The goal is a density of 6.533 g/cm³ for GeSb2Te4 (R-3m), within 0.007 g/cm³, by adjusting the biaxial strain in the (0001) plane. The runs below were done with PET-OMat-S in UPET. Only the following settings can be run: 0, +1.5, +3 and +4.5 %.

At +4.5 % the result is 6.399 g/cm³.

Here it helps to recall that stretching a crystal usually lowers its density. The value is currently too low, so the next run uses +1.5 % and gives 6.484 g/cm³.

A straight line through the last two runs reaches the target at about -0.2 %. The nearest available setting is 0 %, which gives 6.537 g/cm³.

That counts as a match for the target, and the search is finished after three runs.

Below is a summary of the runs discussed so far, listed in the order they were done.

```
strain (%)  density (g/cm³)
4.5                   6.399
1.5                   6.484
0                     6.537
```